This example shows how to search for the biaxial strain in the (001) plane that brings the band gap of LaYSc2O6 (Cm) to 3.41 eV, within 0.01 eV. Each run is a PBE calculation in Quantum ESPRESSO. Before these calculations, the crystal structures were relaxed with a different method, LDA. You cannot pick any setting you like, though. A run can be carried out at -1, 0, +1 and +2 % only.

The first run, at 0 %, gives 3.32 eV. Too low, then. One run alone does not show the direction, so we also run at +2 %, which gives 3.50 eV.

A linear estimate from the last two runs points to about +1.0 %. The nearest setting we can use is +1 %, and it gives 3.41 eV. That falls within the tolerance, and the search is complete.